Our aim is to tune the strain along [0001] under uniaxial stress until the volume per atom of SrCd2As2 (P-3m1) equals 25.180 Å³ within 0.020 Å³, with every step computed using PBEsol in VASP. The calculations, however, can only be carried out at -0.8, 0, +0.8 and +1.6 %, and at no other settings.

At −0.8 %, the initial run gives a value of 24.960 Å³. The result up to this point is too low. It is known that stretching a crystal usually gives it more volume, so the setting has to be shifted accordingly, and with 0 % the calculation gives 25.075 Å³.

If the last two results are joined by a straight line, the target falls at about +0.73 %. The closest setting on offer is +0.8 %, which gives 25.192 Å³. This meets the target of 25.180 Å³ within the tolerance, and so the search is finished.

To close this part, the table below summarizes every run in the sequence in which it was carried out.

```
strain (%)  volume per atom (Å³)
−0.8                      24.960
0                         25.075
0.8                       25.192
```